We next determine the biaxial strain in the (10-10) plane that gives MgCdSeS (P3m1) a volume per atom of 26.1 Å³, within 0.1 Å³, through a series of PBE calculations in VASP 6.6.1. Runs are available at -2.4, -1.2, 0, +1.2 and +2.4 % and at no other settings.

Beginning at 0 %, we find 26.4 Å³. The value so far is too high. Since stretching a crystal usually gives it more volume, the next run moved to -2.4 %, which gave 25.7 Å³. From a straight line through the last pair of results, the target should be reached near -1.0 %. The nearest setting available to us is -1.2 %, and it yields 26.0 Å³. This meets the target of 26.1 Å³ within the tolerance, which concludes the search.